Problem: find the biaxial strain in the (0001) plane for which the calculated density of Hf2TiNbN4 (R3m) lies within 0.02 g/cm³ of 10.91 g/cm³. Method: PET-OMAD-S, in UPET. Only the following settings are available for runs: -2, -1, 0, +1 and +2 %.

The first run, at +2 %, gives 10.60 g/cm³. Here stretching a crystal usually lowers its density. With the value so far too low, that places the next run at +1 %, and the result there is 10.70 g/cm³. From a straight line through the last two points we estimate −1.1 %. The closest setting available is −1 %, giving 10.90 g/cm³. That is within the tolerance, and the search is complete.